### ZrMoS4 (single layer): biaxial strain in its plane required for a target film height

Runs with PBE in VASP are used to locate the biaxial strain in its plane at which the film height of ZrMoS4 (single layer) equals 3.101 Å, within 0.004 Å. Only the following settings are open for runs: 0, +1.2, +2.4 and +3.6 %.

Starting at 0 %, the result is 3.189 Å. The starting setting was the end of the available range, and its value was too high. The search can move in one direction only. Next: +1.2 %, giving 3.157 Å. The last two runs, joined by a straight line, put the target near +3.3 %. At +3.6 %, the nearest setting, the result is 3.100 Å. That meets the target 3.101 Å within tolerance. Search stopped after three runs.